# Identifying a crystal of specified band gap among crystals that contain oxygen

The question addressed is which of 15 crystals that contain oxygen reaches a band gap of 1.17 eV, within 0.10 eV. The band gap is obtained candidate by candidate from LDA calculations in Quantum ESPRESSO 7.5. The crystal structures used in these calculations had previously been relaxed with PBEsol.

The candidates are listed below together with their mean atomic mass, which is known beforehand.

| candidate | mean atomic mass (u) |
|---|---|
| HfTeO (P3m1) | 107.36 |
| TaVSe2O2 (Cmmm) | 70.31 |
| NbInO2 (R-3m) | 59.93 |
| KTaO3 (cubic perovskite) | 53.61 |
| BaSrZr2O6 (P4/mmm) | 50.34 |
| InHgO (Cmme) | 110.47 |
| NaLiZrMoO6 (R3) | 31.31 |
| CdO (P4_2/mnm) | 64.20 |
| SrCaTiNbO6 (Pmmm) | 36.45 |
| Sr2ZrPbO6 (P4/mmm) | 56.97 |
| IrWO5 (I4mm) | 65.15 |
| ZrTi3O8 (Cm) | 30.23 |
| NaLiTiMoO6 (R3) | 26.97 |
| WO3 (P-42_1m) | 57.96 |
| GeC2O6 (C222) | 21.41 |

Among crystals that contain oxygen, a higher mean atomic mass has in earlier results mostly gone with a smaller band gap, and the selection is guided accordingly.

The first calculation, for BaSrZr2O6, gives 3.19 eV.

This is too high, so a crystal with a higher mean atomic mass is taken next. The choice is TaVSe2O2, with a mean atomic mass of 70.31 u, and it gives 0.00 eV.

A linear estimate from the last two results places the target near a mean atomic mass of 62.99 u. The nearest remaining candidate is CdO, with 64.20 u, which yields 0.00 eV.

This is too low, so a crystal with a lower mean atomic mass is taken next. The choice is KTaO3, with a mean atomic mass of 53.61 u, and it gives 2.07 eV.

The last two results, joined by a straight line, point to a mean atomic mass of about 58.21 u. Calculation for the nearest remaining candidate, WO3 with 57.96 u, returns 1.22 eV.

The search among the crystals is therefore complete, with this crystal meeting the target of 1.17 eV.